We look for the strain along [0001] under uniaxial stress at which AlGa2As2P (P3m1) has a mean nearest-neighbour distance of 2.4137 Å. A deviation of up to 0.0010 Å is accepted. Each run is a GFN1-xTB calculation with tblite. Only the settings -2.4, -1.2, 0, +1.2 and +2.4 % are available for runs.

At 0 %, the first calculation gives 2.4280 Å. The search stands at a value that is too high. It is known that stretching a crystal usually moves its atoms apart. Following that, the next setting is −1.2 %. It gives 2.4206 Å. A linear estimate from the last two points puts the target near −2.3 %. We run −2.4 %, the closest setting. It gives 2.4136 Å. The result falls within the tolerance. The search is done, with three runs in total.